Calculations with PBEsol in Quantum ESPRESSO are used to find the strain along [010] under uniaxial stress at which BaZr2PbO6 (Pmm2) has a uniaxial stress of -2.4 GPa, within 0.2 GPa. No settings other than -1, -0.5, +0.5 and +1 % can be used for runs.

At +0.5 %, a value of 1.1 GPa is obtained in the first run. The value obtained so far is too high. Since more stretching needs more tensile stress, -0.5 % was run next, and -1.1 GPa was obtained. A linear estimate from the last two runs places the target at about -1.09 %. The run is made at -1 %, the nearest available setting, and gives -2.3 GPa. The target of -2.4 GPa is thereby met within the tolerance. No further runs are needed.